At which share of Zr replaced by Hf does the lattice parameter c of ZrN (NiAs type) reach 5.510 Å, within 0.001 Å? We answer this with PET-OMat-S calculations in UPET 0.3.1. Only the settings 0, 5.56, 12.5 and 25 % are available for runs.

The search begins at 5.56 %, with a result of 5.506 Å. This falls short of the target. A run at 12.5 % is needed to see which way to go, and it yields 5.501 Å. From a linear estimate the target lies at about 0.0 %. Running at the nearest setting, 0 %, yields 5.510 Å. This meets the target of 5.510 Å within tolerance, and the search ends after three runs in total.